# The volume per atom of crystals that contain lead: a search for a target value

There are 8 crystals that contain lead to choose from. The aim is a volume per atom of 20.0 Å³, within 0.4 Å³. Candidates are calculated one after the other with PET-MAD-S 1.6 in UPET 0.3.1. For every candidate, the mean atomic mass is already known. The table lists it.

```json
[
  {"candidate": "Ge9Pb (R3m)", "mean atomic mass (u)": 86.1},
  {"candidate": "SiPbC2 (P3m1)", "mean atomic mass (u)": 64.8},
  {"candidate": "HfSi3Pb2N8 (C2)", "mean atomic mass (u)": 56.4},
  {"candidate": "Cd3Sn2PbS6 (Pm)", "mean atomic mass (u)": 81.2},
  {"candidate": "Zn3PbTe2Se2 (R3m)", "mean atomic mass (u)": 102.1},
  {"candidate": "Ge5Pb3 (C222)", "mean atomic mass (u)": 123.1},
  {"candidate": "ScPb2PSe6 (Fm-3m)", "mean atomic mass (u)": 96.4},
  {"candidate": "Si3Ge3PbC (Cm)", "mean atomic mass (u)": 65.2}
]
```

Among crystals that contain lead, a higher mean atomic mass mostly goes with a larger volume per atom. We use this to guide the search.

1. We begin with HfSi3Pb2N8. The result is 12.6 Å³.
2. The value is too low. A higher mean atomic mass is called for, so Ge9Pb comes next (86.1 u). The result is 24.8 Å³.
3. Drawing a straight line through the last two points, we expect the target at a mean atomic mass of roughly 74.4 u. We take Cd3Sn2PbS6 (81.2 u), the nearest remaining. The result is 22.9 Å³.
4. The result lies above the target. We therefore turn to a crystal with a lower mean atomic mass: Si3Ge3PbC, at 65.2 u. Its value is 19.9 Å³.

This is the crystal we were looking for.